**A search among crystals of three elements for a chosen effective hole mass**

Among 9 crystals of three elements, I wanted to find one with an effective hole mass of 1.96 mₑ, allowing 0.07 mₑ. Rather than calculating all of them, I computed the effective hole mass with LDA in Quantum ESPRESSO for one candidate after another.

Earlier calculations provide the band gap of every candidate, and I collect them here.

```
candidate     structure  band gap (eV)
TiNiSi     half-Heusler            0.8
AlGaO3             C2/m            3.4
LiAlO2             R-3m            6.8
Al3InSb4            R3m            0.8
LaPtSb     half-Heusler            0.3
SnSiO3             Amm2            0.8
TaSbO5               Pm            1.5
CaMg2Sb2          P-3m1            0.6
ScAlN2               Cm            1.2
```

For crystals of three elements, previous results indicate that the effective hole mass is mostly larger when the band gap is larger. This tells me which candidate to take next. The search starts with ScAlN2. Its effective hole mass is 0.47 mₑ. Too low. The next choice is therefore AlGaO3, with a larger band gap of 3.4 eV. Its result is 4.08 mₑ. The straight line through the previous two points meets the target at a band gap near 2.1 eV. I chose TaSbO5, at 1.5 eV, as the nearest remaining candidate and found 1.99 mₑ. The search is over: this is the crystal that meets the target of 1.96 mₑ.